Calculations with VASP at the r2SCAN level are used to find the pressure at which Hf3SnO8 (P-4m2) has a lattice parameter a of 3.553 Å ± 0.001 Å. No runs are provided outside the set 0, 2, 4 and 6 GPa.

At 6 GPa, the first calculation yields 3.536 Å. Value so far: too low. Physically, pressure usually shortens the lattice parameters. The search therefore moves to 2 GPa, with the result 3.553 Å. This value meets the target within the tolerance, and the search is finished after two runs.